The question here is which of 13 crystals of space group R-3m has a shear modulus of 25 GPa, within 4 GPa. The shear modulus is calculated one candidate at a time with PBE in the unnamed code. The following table shows the mean nearest-neighbour distance of the candidates, which is known from earlier calculations.

| candidate | mean nearest-neighbour distance (Å) |
|---|---|
| ZrGeN2 | 2.301 |
| Al4CoAg | 2.438 |
| LiAg3O2 | 1.943 |
| Zr3Hf2N5 | 2.276 |
| KBiTe2 | 3.283 |
| Mg4ZnO5 | 2.128 |
| Li4CdP2 | 2.494 |
| MgZn3Sn2O8 | 2.032 |
| Cs4TiGeCl12 | 2.665 |
| Ga6As | 2.454 |
| Ge2B13 | 1.804 |
| KBiO2 | 2.545 |
| CoPtSi4 | 2.341 |

For crystals of space group R-3m, previous calculations suggest that a larger mean nearest-neighbour distance usually goes together with a smaller value of the shear modulus. The search made use of this trend.

The search starts with Cs4TiGeCl12, which gives 4 GPa.

The value is too low. The next choice is therefore Li4CdP2, which has a smaller mean nearest-neighbour distance of 2.494 Å, and its result is 17 GPa.

A linear estimate points to a mean nearest-neighbour distance of about 2.389 Å. Among the remaining crystals, CoPtSi4 is closest (2.341 Å). For it, 49 GPa is found.

The last two results give a straight line. The target lies at a mean nearest-neighbour distance of about 2.456 Å. Of the candidates left, Ga6As is closest (2.454 Å). It gives 27 GPa.

With this value inside the tolerance, this crystal is the one that was looked for.